The question is at which pressure the mean nearest-neighbour distance of Al6GaN7 (R3m) comes to 1.869 Å, within 0.003 Å. The runs use PBEsol in VASP. Only the settings 0, 5, 10 and 20 GPa can be computed.

The search starts at 0 GPa. The result is 1.897 Å.

Result so far: too high. From physics, pressure usually brings the atoms closer together. The search therefore continues with 5 GPa, which gives 1.882 Å.

From the last two runs, a straight line puts the target at about 9.3 GPa. At 10 GPa, the closest setting, the run gives 1.868 Å.

This is within the tolerance. The search ends.